For TaWMo2Se8 (Cm), the question is which strain along [010] under uniaxial stress gives a volume per atom of 21.33 Å³, with a tolerance of 0.01 Å³. The runs use r2SCAN+rVV10 in VASP. Calculations are available only at 0, +0.75, +1.5 and +2.25 %.

The search begins at 0 %, which gives 21.06 Å³. So far the value is too low. It is known that stretching a crystal usually gives it more volume, and this points to +1.5 % as the next setting. The calculation there gives 21.25 Å³. Drawing a straight line through the last two results puts the target near +2.13 %. The run is made at +2.25 %, the nearest available setting, and gives 21.34 Å³. That is close enough to the target of 21.33 Å³, and the search stops here.